We searched for the biaxial strain in the (001) plane that brings the density of MgSn2O3 (P4/nmm) to 4.90 g/cm³ within 0.01 g/cm³, using rev-vdW-DF2 in VASP 6.6.1. The calculations are limited to -2.25, -1.5, -0.75 and 0 %.

At 0 %, the starting value is 4.86 g/cm³. Because stretching a crystal usually lowers its density, a result that is too low points to −0.75 %. That run gives 4.90 g/cm³. That matches 4.90 g/cm³ within tolerance, so the search stops here, after two runs.